Using r2SCAN in VASP, we calculate the minimum direct gap of Al4In2P5N (Cm) at several settings of the strain along [100] under uniaxial stress, looking for the one that gives 0.225 eV within 0.006 eV. Runs are available at -0.75, 0, +0.75 and +1.5 % and at no other settings.

Starting at 0 %, the calculation returns 0.313 eV. The value is above the target, but a single run does not show the direction. A second run at -0.75 % gives 0.353 eV. A linear estimate from the last two runs points to about +1.65 %. The nearest setting available is +1.5 %, and there the result is 0.229 eV. We are now close enough to the target of 0.225 eV, and the search is complete after three runs.